The question is at which share of S replaced by Se the mean nearest-neighbour distance of TaSnS4 (single layer) reaches 2.58 Å, within 0.01 Å. This is answered by calculations with r2SCAN in VASP. Runs can only be performed at the following settings: 0, 25, 62.5, 87.5 and 100 %.

Starting at 0 %, the result is 2.49 Å. 25 % was taken next, giving 2.51 Å. This follows because the first run, made at an extreme setting, was too low, so only settings on one side were left. The change was in the right direction but too small, so the next run was made further on, at 87.5 %. This gives 2.58 Å. That lies within the tolerance, and no further runs were needed.